We search 10 crystals of space group R3m that contain selenium for a volume per atom of 33.337 Å³, within 0.600 Å³. One candidate is calculated at a time, with PBEsol in Quantum ESPRESSO 7.5. Candidates and their known mean atomic mass:

| candidate | mean atomic mass (u) |
|---|---|
| MgZnSe2 | 61.9 |
| ZnHg7Te5Se3 | 146.5 |
| ZnBe3Se2S2 | 39.3 |
| CdPbSe2 | 119.4 |
| MgCdSe2 | 73.7 |
| ZnHg6Te6Se | 151.0 |
| MgHgSe2 | 95.7 |
| Hg5SeS4 | 121.0 |
| LiSbSeO | 55.9 |
| NaSbTeSe | 87.8 |

The search relies on a rule for crystals of space group R3m that contain selenium. From earlier results, those with a higher mean atomic mass mostly show a larger volume per atom.

The search begins with ZnBe3Se2S2, which gives 16.804 Å³. Below the target, so we move to a higher mean atomic mass. ZnHg6Te6Se has 151.0 u and gives 32.961 Å³. The search is complete. This is the crystal it was looking for.